The task: find the strain along [110] under uniaxial stress at which NaGe5 (P-42_1m) has a uniaxial stress of 0.808 GPa, within 0.200 GPa. We calculate with MACE-MPA-0 in MACE. The answer has to come from a fixed set of settings, because runs are possible only at -2, -1, +1 and +2 %.

At -2 %, our first run yields -1.792 GPa. So far the result is too low. We know that more stretching needs more tensile stress. This points us to +1 %, and the run there gives 0.854 GPa. We are now within the tolerance, so no further run is needed. The search takes two runs in total.